The lattice parameter b of Na4IrRuO6 (C2) is to be brought to 9.44 Å, within 0.01 Å, by choosing the pressure. Calculations use MACE-MPA-0 in MACE. Only the settings 0, 2, 4 and 6 GPa are available for calculation.

The first run, at 0 GPa, gives 9.60 Å. The search has so far given a value that is too high. We used the fact that pressure usually shortens the lattice parameters to choose the next setting. That setting is 4 GPa. The result is 9.49 Å. Drawing a straight line through the last two runs gives about 5.8 GPa. At 6 GPa, the nearest available setting, the result is 9.44 Å. The target is met within the tolerance. The search ends with this run.